The workflow calculates the Debye temperature of 9 crystals of two elements, one at a time. It stops when a result lies within 20.0 K of 175.0 K. The calculations use PBE in VASP 6.6.1.

For each candidate, the mean nearest-neighbour distance is already known from earlier calculations. The table shows these values.

```
candidate             mean nearest-neighbour distance (Å)
VSi2 (P6_422)                                        2.49
HgTe (zinc blende)                                   2.88
SiO2 (P3_221)                                        1.63
GeSe (R3m)                                           2.67
Ir2Sb (antifluorite)                                 2.63
ZnF2 (rutile)                                        2.07
SnC3 (P-4m2)                                         1.81
NiBi2 (C2/m)                                         2.71
SrBr2 (fluorite)                                     3.23
```

In earlier results for crystals of two elements, the mean nearest-neighbour distance and the Debye temperature mostly move in opposite directions. Candidates with a larger mean nearest-neighbour distance are therefore expected to have a lower Debye temperature. This guides the choice.

Candidate one is SiO2. It yields 562.2 K. The target is lower than this result. The next choice is VSi2, whose mean nearest-neighbour distance is larger, at 2.49 Å. It gives 792.7 K. For VSi2, the value went the wrong way. The mean nearest-neighbour distance alone does not determine the result. The search goes on. Since the value is too high, the next crystal needs a larger mean nearest-neighbour distance. SrBr2 has a mean nearest-neighbour distance of 3.23 Å. Its calculated value is 161.2 K. This is the crystal the search was looking for. It was found after three runs.